Calculations with TASK in GPAW locate the biaxial strain in the (0001) plane that brings the minimum direct gap of YAlO3 (R-3c) to 6.47 eV, within 0.01 eV. The calculations use structures relaxed earlier with PBEsol. Values exist only at 0, +0.5, +1 and +1.5 %, with no intermediate settings.

At +0.5 % the result is 6.54 eV.

To learn which way lowers the value, which is too high, a second run at 0 % follows, with 6.59 eV.

A straight line through the last two runs reaches the target at about +1.20 %, and the nearest available setting, +1 %, gives 6.47 eV.

This meets the target within the tolerance and concludes the search.

The following table lists all runs in chronological order.

| strain (%) | minimum direct gap (eV) |
|---|---|
| 0.5 | 6.54 |
| 0 | 6.59 |
| 1 | 6.47 |